At which biaxial strain in the (001) plane does the mean nearest-neighbour distance of Al2CuRh (P4/mmm) reach 2.5593 Å, within 0.0007 Å? Calculations with PET-OMAD-S in UPET 0.3.1 answer this. Calculations are available only at the following settings: -2, -1, 0, +1 and +2 %.

Starting at 0 %, the run gives 2.5642 Å. The value so far is too high. Since stretching a crystal usually moves its atoms apart, the next run moves to -1 %, which gives 2.5615 Å.

A straight line through the last two runs reaches the target at about -1.8 %. The nearest available setting is -2 %, which gives 2.5591 Å. That falls within the tolerance, which ends the search. It took three runs in total.